The question for LaZnNi2 (P6_3/mmc) is at which biaxial strain in the (10-10) plane its volume per atom reaches 16.86 Å³, within 0.04 Å³. We answer it with MACE-MPA-0 calculations in MACE. The available settings are -1.5, 0, +1.5 and +3 %, and any answer must come from this list.

The first run, at 0 %, gives 16.57 Å³. Our current value was too low. Physics helps here: stretching a crystal usually gives it more volume. That fixes the side of the next setting, +1.5 %, and the run there gave 16.84 Å³. That result falls inside the tolerance, and the search ends after two runs.